## Reaching a set strain normal to the plane in C (diamond) by varying the biaxial strain in the (001) plane

I looked for the biaxial strain in the (001) plane at which the strain normal to the plane of C (diamond) hits -0.437 % (tolerance 0.040 %), using PET-OMat-S in UPET. Runs are only available at -1.6, -0.8, +0.8 and +1.6 %.

At -0.8 % the result is 0.192 %. Since a crystal that is stretched in a plane usually gets thinner across it and the value so far is too high, +0.8 % is the next setting to try. It gives -0.246 %. Drawing a straight line through the last two results gives about +1.50 %. At +1.6 %, the closest setting, the result is -0.448 %. That is close enough, so the search stops after three runs.